Target: density of SiC (I-4m2) equal to 3.13 g/cm³ ± 0.01 g/cm³, varying the biaxial strain in the (001) plane. Method: PBE+D3(BJ)-ATM, run in the unnamed plane-wave code. Calculations are available only at the following settings: -2, -1, 0, +1 and +2 %.

Starting at 0 %, the result is 3.16 g/cm³. The current result is too high, and stretching a crystal usually lowers its density. The search therefore moves to +2 %. Result: 3.10 g/cm³. A straight line through the last two runs reaches the target at about +1.0 %. The nearest available setting is +1 %, which gives 3.13 g/cm³. The deviation from 3.13 g/cm³ is within the tolerance. The search is complete after three runs.